In this exercise we ask at which biaxial strain in the (001) plane the minimum direct gap of CsPbF3 (cubic perovskite) reaches 2.772 eV, within 0.010 eV. We answer the question with PBE+D3 calculations in CP2K 2026.2. Keep in mind that runs are available only at -1.5, -0.75, 0, +0.75 and +1.5 %, so the answer has to be one of these values.

We begin with a run at 0 %, which gives 2.855 eV. Because the result is too high and a single run says nothing about the direction, we add a run at +1.5 %. The result is 2.900 eV.

The last step went the wrong way, so we try -0.75 %, on the other side, which gives 2.773 eV. The result is within the accepted tolerance, so we can stop.